The task was to identify which of 11 crystals of space group R3m has a band gap of 0.81 eV within 0.10 eV. The band gap was computed successively for individual candidates with r2SCAN in VASP. These calculations were performed on structures relaxed earlier with PBEsol.

The known values of the mean atomic mass for the candidates are given in the following table.

| candidate | mean atomic mass (u) |
|---|---|
| Mg3ScAlO6 | 22 |
| Si2Ge3 | 55 |
| Hf4TiCN4 | 83 |
| MgPbTeSe | 110 |
| LiSbSeO | 56 |
| Al5AsP4 | 33 |
| TaGe2B | 84 |
| Zn2Al2CdO6 | 36 |
| Al2Ga3SbAs4 | 68 |
| CuBiTe2 | 132 |
| ZnBeSe2 | 58 |

Earlier results for crystals of space group R3m show that those with a higher mean atomic mass mostly have a smaller band gap. This trend was used to guide the choice among the candidates.

The calculation for ZnBeSe2, taken first, gives 2.84 eV. To lower the result, we selected a crystal with a higher mean atomic mass: CuBiTe2, at 132 u. Its calculation yields 0.00 eV. Linear estimation from the two most recent results points to a mean atomic mass of about 111 u. Among the remaining crystals, MgPbTeSe, with 110 u, is closest and gave 0.79 eV. This crystal thus satisfies the target of 0.81 eV within the tolerance and is the one sought.